Find the biaxial strain in the (001) plane for which the longitudinal speed of sound of BeSO4 (I-4) is 5.535 km/s, to within 0.009 km/s. The longitudinal speed of sound comes from PBEsol calculations in Quantum ESPRESSO. The available settings are -2, -1, 0, +1 and +2 %. There are no runs at any other setting.

At -2 %, the result is 5.679 km/s. We started at one end of the settings and landed too high. So the search continues on the only side left, with -1 %, giving 5.627 km/s. A linear estimate from the last two runs gives about +0.8 %. The closest available setting is +1 %, and it gives 5.531 km/s. This lies within the tolerance of the target, and the search is done.